We seek, among 11 mercury-doped crystals, a crystal with a change in volume per atom of 2.6 %. A deviation of 0.1 % is accepted. Each candidate is calculated separately with PBEsol, using the unnamed code.

Each candidate's distance to the site's neighbours is available from earlier calculations. These values appear in the table that follows.

<table>
<tr><th>candidate</th><th>crystal structure</th><th>defect</th><th>mean distance to neighbours (Å)</th></tr>
<tr><td>Ga4CdO7</td><td>C2/c</td><td>Hg-doped, cell of 24 atoms</td><td>2.171</td></tr>
<tr><td>CdTe</td><td>P3_121</td><td>Hg-doped, cell of 24 atoms</td><td>2.848</td></tr>
<tr><td>Al6InSb7</td><td>R3m</td><td>Hg-doped, cell of 56 atoms</td><td>2.751</td></tr>
<tr><td>Zn2Sn2SbAs3</td><td>C2</td><td>Hg-doped, cell of 32 atoms</td><td>2.643</td></tr>
<tr><td>ThAl4C4</td><td>I4/m</td><td>Hg-doped, cell of 27 atoms</td><td>2.295</td></tr>
<tr><td>Al5Mo</td><td>R-3c</td><td>Hg-doped, cell of 48 atoms</td><td>2.838</td></tr>
<tr><td>Al2GaCo3</td><td>P4/mmm</td><td>Hg-doped, cell of 24 atoms</td><td>2.558</td></tr>
<tr><td>TiAl2</td><td>I4_1/amd</td><td>Hg-doped, cell of 24 atoms</td><td>2.838</td></tr>
<tr><td>K2Ag2SiGeO6</td><td>C2</td><td>Hg-doped, cell of 36 atoms</td><td>2.277</td></tr>
<tr><td>Cu2AgPS4</td><td>I-42m</td><td>Hg-doped, cell of 32 atoms</td><td>2.541</td></tr>
<tr><td>LiGeBO4</td><td>I-4</td><td>Hg-doped, −1.2% biaxial strain in the (001) plane, cell of 56 atoms</td><td>2.283</td></tr>
</table>

Among mercury-doped crystals, a larger distance to the site's neighbours mostly goes with a smaller change in volume per atom. We use this to guide the search.

First, Hg-doped Al5Mo is calculated. Its change in volume per atom is 0.9 %. Too low. We move to a smaller distance to the site's neighbours and select Hg-doped Cu2AgPS4, with 2.541 Å. There the value is 3.7 %. Drawing a straight line through the last two points, we expect the target at a distance to the site's neighbours of roughly 2.658 Å. We take Hg-doped Zn2Sn2SbAs3 (2.643 Å), the nearest remaining. The result is 1.5 %. The last two results define a straight line. It reaches the target at a distance to the site's neighbours of about 2.592 Å. Among those left, Hg-doped Al2GaCo3 is closest, at 2.558 Å, and gives 2.6 %. With this result the target is met. The search ends here.